This search looks among 9 crystals that contain cobalt for one with a mean nearest-neighbour distance of 2.42 Å, within 0.01 Å. Candidates are calculated one by one with MACE-MPA-0 in MACE. The candidates and their known mean atomic masses are listed below.

| candidate | structure | mean atomic mass (u) |
|---|---|---|
| In4Co3Au | P3m1 | 104.1 |
| HfTa2NbGa2Co6 | P3m1 | 93.9 |
| AlCoCu | P3m1 | 49.8 |
| In3CoCu | P3m1 | 93.4 |
| Ti3Co3SiGe2 | P-6 | 54.9 |
| Co4Rh | I4/mmm | 67.7 |
| Zr4CoCu | I422 | 81.2 |
| Co2CuPt | Cm | 94.1 |
| Co3Ni3CuPt | P-4m2 | 76.4 |

Earlier results for crystals that contain cobalt show a trend. Those with a higher mean atomic mass mostly have a larger mean nearest-neighbour distance. We use this to guide the choice.

First, HfTa2NbGa2Co6 is calculated. The result is 2.50 Å. This is too high, so the next candidate has a lower mean atomic mass: Co3Ni3CuPt, with 76.4 u. It gives 2.52 Å. The result for Co3Ni3CuPt moved away from the target, against the rule of thumb. So the mean atomic mass is not all that counts. The search goes on. Since the value is too high, we move to a lower mean atomic mass. The candidate is Ti3Co3SiGe2 (54.9 u), which gives 2.42 Å. With 2.42 Å, Ti3Co3SiGe2 meets the target. In total, three runs were made.